To determine the biaxial strain in the (0001) plane at which Al3B3SbP2N3 (P31m) attains a refractive index at 193 nm of 2.672, within 0.005, a series of PBEsol calculations was carried out in VASP 6.6.1. Only the settings -0.75, 0, +0.75 and +1.5 % can be examined, as the runs are restricted to these values.

At 0 %, the initial run yields 2.718. To learn how the value responds, a second run at +0.75 % follows the first, too high, result. It gives 2.760. According to a linear estimate from the last two runs, the target lies near −0.82 %. At −0.75 %, the nearest setting available, the calculation yields 2.673. This is close enough to the target of 2.672, and the search ended after three runs.

In the table below, the runs described above appear in the sequence in which they were performed.

| strain (%) | refractive index at 193 nm |
|---|---|
| 0 | 2.718 |
| 0.75 | 2.760 |
| −0.75 | 2.673 |